Calculations with PBEsol (VASP 6.6.1) are used to find the biaxial strain in the (100) plane that brings the volume per atom of In3SbAsP (Cm) to 30.16 Å³, within 0.07 Å³. Calculations are available only at the following settings: -1.2, 0, +1.2 and +2.4 %.

Starting at 0 %, the calculation returns 29.21 Å³. It is known that stretching a crystal usually gives it more volume. As the value so far is too low, the search moves to +2.4 %, which gives 30.13 Å³. This meets the target of 30.16 Å³ within tolerance, and the search stops.